### Tuning the volume per atom of TiCr3Mo4N8 (P3m1) by pressure

The aim is to find the pressure at which the volume per atom of TiCr3Mo4N8 (P3m1) reaches 9.325 Å³, within 0.010 Å³. This is determined from MACE-MPA-0 calculations in MACE. The available settings are limited to 0, 2, 4, 6 and 8 GPa.

At 6 GPa, the first calculation gives 9.277 Å³. The last result is too low. Given that pressure lowers the volume per atom, the search moves to 4 GPa. This setting yields 9.325 Å³. This meets the target within the tolerance. The search ends after two runs.